One candidate at a time, SevenNet-0 calculations in SevenNet give the substitution energy of 15 gallium-doped crystals, with the aim of reaching 1.2 eV within 0.1 eV.

Earlier calculations provide the change in volume per atom for every candidate, as listed in the table.

```
candidate    crystal structure                                                             defect  change in volume (%)
Sc2AlInN4                 C2/m                                         Ga-doped, cell of 32 atoms                 0.792
WSiGe                     I4mm                                         Ga-doped, cell of 27 atoms                 0.063
Si4SnC5                   P3m1                                         Ga-doped, cell of 40 atoms                 0.702
Ba2ZrTiO6                 Amm2                                         Ga-doped, cell of 40 atoms                -0.011
AlIn                      R-3m                                         Ga-doped, cell of 32 atoms                -0.863
FeNi3                   I4/mmm                                         Ga-doped, cell of 32 atoms                 0.417
Si3Sn                    P-4m2                                         Ga-doped, cell of 32 atoms                -1.115
SnSiO4                  C222_1                                         Ga-doped, cell of 24 atoms                -0.080
GeSn3O8                   Immm                                         Ga-doped, cell of 24 atoms                -1.688
Mg3ZnO4                   P2/m                                         Ga-doped, cell of 32 atoms                 1.476
AlPt                     P2_13                                         Ga-doped, cell of 32 atoms                 0.735
Mg2Mn3AlSe8               R-3m                                         Ga-doped, cell of 28 atoms                -0.143
Zr2InC                P6_3/mmc                                         Ga-doped, cell of 32 atoms                -0.783
MgZnF4                    Cmmm  Ga-doped, −2% biaxial strain in the (001) plane, cell of 24 atoms                 0.009
Si2PbC3                   Imm2                                         Ga-doped, cell of 30 atoms                 1.372
```

Since earlier results for gallium-doped crystals show a larger change in volume per atom mostly going with a higher substitution energy, the change in volume per atom is used to guide the choice. Ga-doped FeNi3 is calculated first. Its substitution energy is -0.7 eV. This is too low, so a crystal with a larger change in volume per atom is next: Ga-doped Mg3ZnO4, whose change in volume per atom is 1.476 %. It gives 1.2 eV. This is the crystal sought, since its result meets the target of 1.2 eV.